The search concerned 11 crystals that contain antimony. A c-axis lattice thermal conductivity at 300 K of 21.6 W/(m K), with a tolerance of 0.6 W/(m K), was to be found, and the candidates were calculated one at a time at the PBEsol level with the unnamed plane-wave code.

The candidates are listed below together with their transverse speed of sound, taken from earlier calculations.

\begin{tabular}{lr}
\hline
candidate & transverse speed of sound (km/s) \\
\hline
AlGa2In2Sb5 (I-4m2) & 2.17 \\
Ga2InSbAs2 (P3m1) & 2.33 \\
Ga3In2Sb5 (I-4m2) & 2.12 \\
Ga5In3Sb8 (I-4m2) & 2.07 \\
Ga6Sb2AsP3 (P3m1) & 2.86 \\
Al6SbAs3P2 (P3m1) & 3.31 \\
AlGaInSb3 (P3m1) & 2.22 \\
GaIn2Sb3 (I-4m2) & 2.01 \\
In5SbAs3P (R3m) & 2.12 \\
B7Sb2As2P3 (R3m) & 4.99 \\
Ga6SbP5 (P3m1) & 3.06 \\
\hline
\end{tabular}

Earlier results for crystals that contain antimony show that those with a higher transverse speed of sound mostly have a higher c-axis lattice thermal conductivity at 300 K. This is used to guide the choice of candidates.

The first candidate was Ga6Sb2AsP3, for which a c-axis lattice thermal conductivity at 300 K of 9.5 W/(m K) was obtained.

The value falls short of the target. Accordingly, Al6SbAs3P2, whose transverse speed of sound is higher at 3.31 km/s, was calculated next and yielded 12.2 W/(m K).

A linear estimate from the last two results placed the target at a transverse speed of sound of about 4.88 km/s. The nearest candidate left was B7Sb2As2P3 (4.99 km/s), which gave 53.5 W/(m K).

The search was ended without a match. From the results obtained so far and the rule by which the search was guided, the transverse speed of sound of the wanted crystal is expected to lie between 3.31 km/s and 4.99 km/s, but none of the untried candidates falls in that interval. The closest result was obtained for Al6SbAs3P2, with 12.2 W/(m K).